Here the question is which of 9 crystals that contain gallium reaches a band gap of 2.10 eV, within 0.08 eV. The candidates are calculated with PBE+D3(BJ) in VASP 6.6.1, one at a time. The crystal structures were relaxed beforehand with PBE, a different method from the one used for these values. We start from the mean atomic mass, which is known for all candidates. It is listed here:

| candidate | mean atomic mass (u) |
|---|---|
| GaP (wurtzite) | 50.3 |
| AlGa2InO6 (R3) | 37.7 |
| AlGaIn2N4 (P3m1) | 47.8 |
| Ga3P2N (Cc) | 47.5 |
| Ga3SbAs2 (Pm) | 80.1 |
| Ga3AsP2 (Cc) | 57.7 |
| GaAuGeTe2Se2 (C2) | 107.5 |
| GaAlAs2 (P4/mmm) | 61.6 |
| AlGaAg2Se4 (I-4) | 78.5 |

Since earlier results for crystals that contain gallium show that a higher mean atomic mass mostly goes with a smaller band gap, we can use the mean atomic mass to guide the choice.

The first candidate is Ga3SbAs2, with a band gap of 0.00 eV. Below the target: a lower mean atomic mass is needed, and AlGa2InO6, at 37.7 u, gives 2.39 eV. A straight line through the last two results puts the target at a mean atomic mass of about 42.8 u. Of the remaining candidates, Ga3P2N comes nearest, with 47.5 u, and gives 0.91 eV. After three runs, it is worth taking stock. The rule behind the search, together with the values computed so far, places the wanted mean atomic mass between 37.7 u and 47.5 u. None of the candidates left to try has a value in that interval, so the search stops at this point. Of the crystals computed, AlGa2InO6 came closest, at 2.39 eV.